Screening point defects in crystals that contain scandium for a given substitution energy

Which of 14 point defects in crystals that contain scandium has a substitution energy of 0.975 eV, within 0.200 eV? Candidates are calculated one at a time with MACE-MPA-0 in MACE. The following table gives the change in volume per atom of every candidate. These values come from earlier calculations.

```
candidate,crystal structure,defect,change in volume (%)
ScAlN2,R-3m,"C-doped, cell of 28 atoms",1.16
MgScGaO4,R3m,"Li-doped, cell of 28 atoms",-0.74
ScAl2N3,P6_3mc,"Si-doped, cell of 36 atoms",-2.62
Sc5AlN6,P2/m,"Se-doped, cell of 24 atoms",9.78
ScB2,P6/mmm,"N-doped, cell of 24 atoms",-1.22
Sc2Al3InN6,P31m,"O-doped, cell of 36 atoms",0.57
Sc6TeO12,R-3,"Pb-doped, cell of 38 atoms",1.69
Sc2S3,Fddd,"Te-doped, cell of 40 atoms",1.85
YScGaN3,P3m1,"C-doped, −3% biaxial strain in the (0001) plane, cell of 24 atoms",0.33
YScN2,P4/mmm,"C-doped, cell of 32 atoms",0.76
Sc3GeN2,P6_3/mmc,"As-doped, cell of 36 atoms",3.67
ScAlIn2O6,R3,"Zn-doped, cell of 40 atoms",2.05
ScTaC2,R-3m,"Si-doped, cell of 28 atoms",3.30
MgScGaSnN4,Pm,"Si-doped, +3.6% biaxial strain in the (100) plane, cell of 32 atoms",3.05
```

For point defects in crystals that contain scandium, earlier results indicate that the substitution energy is mostly higher when the change in volume per atom is larger. This rule guided the next choice. The first calculation is for Pb-doped Sc6TeO12 and gives 7.195 eV. The value is above the target, and Si-doped ScAl2N3, with a smaller change in volume per atom of -2.62 %, is tried next. It gives 0.343 eV. A straight line through the last two results puts the target at a change in volume per atom of about -2.22 %. Of the crystals left, N-doped ScB2 comes nearest, at -1.22 %, and gives 1.077 eV. The result matches the target of 0.975 eV, so this is the crystal sought. The search took three runs.